We want the pressure that brings the mean nearest-neighbour distance of B6P (R-3m) to 1.7670 Å, to within 0.0009 Å. Calculations with PBE in VASP are used to find it. Calculations are available only at the following settings: 0, 1.5, 3 and 6 GPa.

The first run, at 6 GPa, gives 1.7511 Å. So far the result is too low, and pressure usually brings the atoms closer together. The search therefore moves to 3 GPa, on the side that corrects this, and obtains 1.7597 Å. A straight line through the last two runs reaches the target at about 0.5 GPa. The nearest setting available is 0 GPa, which gives 1.7688 Å. The target is bracketed by the runs at 0 GPa and 3 GPa. A run at 1.5 GPa, in between, gives 1.7642 Å. The search ends without a setting inside the tolerance. The target of 1.7670 Å falls between the results of 0 GPa and 1.5 GPa, two neighbouring settings, but neither lands close enough. The better of them is 0 GPa, at 1.7688 Å. Linear interpolation between the two results gives about 0.6 GPa for the target.